### Adjustment of the volume per atom of Ba2CaOsO6 (Fm-3m) by variation of biaxial strain in the (111) plane

For Ba2CaOsO6 (Fm-3m), the biaxial strain in the (111) plane was sought at which the volume per atom equals 15.26 Å³ to within 0.02 Å³, using UPET with PET-OMat-S. The runs are restricted to the settings 0, +0.75, +1.5 and +2.25 %.

The search was started at +1.5 %, where a value of 15.38 Å³ was obtained. It is known that stretching a crystal usually gives it more volume. Because the current value is too high, +0.75 % was chosen next, and it yielded 15.25 Å³. The target of 15.26 Å³ is thereby met within the tolerance, and the search was stopped. Interpolation between the runs indicates that exactly 15.26 Å³ would be reached at about +0.808 %.